Question: at what biaxial strain in its plane does the mean nearest-neighbour distance of HfSn3Se6S2 (single layer) reach 2.645 Å, within 0.001 Å? I answered this with PBEsol calculations in GPAW 26.7.0. There are no runs outside -1.5, -0.75, 0, +0.75 and +1.5 %, so intermediate settings cannot be checked.

I began at 0 % and got 2.639 Å. The last value is too low, and stretching a crystal usually moves its atoms apart. The next setting is therefore +1.5 %, with a result of 2.652 Å. A straight line through the last two runs hits the target at about +0.69 %. The nearest available setting is +0.75 %, which gives 2.645 Å. The target was 2.645 Å, and this result is within the tolerance, which ends the search.